Using VASP with HSE06, we search for the biaxial strain in the (100) plane that brings the volume per atom of BiVO4 (I4_1/amd) to 14.169 Å³ within 0.030 Å³. Runs can be carried out only at -1.6, -0.8, 0, +0.8 and +1.6 %, with no intermediate settings.

We start at 0 % and obtain 14.297 Å³.
The value obtained so far is too high. It is known that stretching a crystal usually gives it more volume, so the search moves to −1.6 % and obtains 14.002 Å³.
Drawing a straight line through the last two results points to about −0.69 %. The run at −0.8 %, closest to this, gives 14.150 Å³.
No further adjustment is required, as this result meets the tolerance.